At which strain along [010] under uniaxial stress would the transverse strain of ZrO2 (Pca2_1) come to 0.891 %, within 0.080 %? We answered this with PBE runs in VASP. Only the settings -3, -1.5, +1.5 and +3 % were accessible to the calculations.

We started at +3 %, which gave −0.807 %.

The result so far was too low. It is known that a crystal that is stretched in one direction usually shrinks across it, so −1.5 % was chosen next and gave 0.427 %.

From a straight line through the last two points, the target lay at about −3.2 %. The run at −3 %, the nearest setting, gave 0.872 %.

This was within the tolerance, and the search ended after three runs.

For reference, the table gives every run in the order it was made.

| strain (%) | transverse strain (%) |
|---|---|
| 3 | −0.807 |
| −1.5 | 0.427 |
| −3 | 0.872 |